Which of 10 crystals of space group Pmm2 that contain selenium has a band gap of 0.41 eV, within 0.07 eV? The band gap is calculated with PBE in VASP, one candidate at a time.

The table gives the formation energy of every candidate from earlier calculations.

| candidate | formation energy (eV/atom) |
|---|---|
| CaCdSeS | -1.2030 |
| RbLuTeSe | -1.2543 |
| CsLuTeSe | -1.2581 |
| Cd2Hg2SeS3 | -0.3787 |
| KLuTeSe | -1.2644 |
| BaTiH2Se2 | -0.8384 |
| CsInTeSe | -0.6749 |
| Zn2Cd2TeSe3 | -0.5908 |
| MgCd2SnSe4 | -0.6268 |
| ZrHf3Se8 | -1.0351 |

The choice is guided by earlier results for crystals of space group Pmm2 that contain selenium: a higher formation energy usually comes with a smaller band gap.

The first candidate is KLuTeSe, with a band gap of 1.80 eV. Too high. Next is a crystal with a higher formation energy: MgCd2SnSe4, at -0.6268 eV/atom. It gives 0.87 eV. This is too high, so the next candidate has a higher formation energy: Cd2Hg2SeS3, with -0.3787 eV/atom. It gives 0.00 eV. Following a linear estimate, the target should lie at a formation energy of about -0.4956 eV/atom. No remaining crystal is closer to this than Zn2Cd2TeSe3, at -0.5908 eV/atom. Its result is 0.38 eV. This meets the target within the tolerance, so the search ends here with this crystal.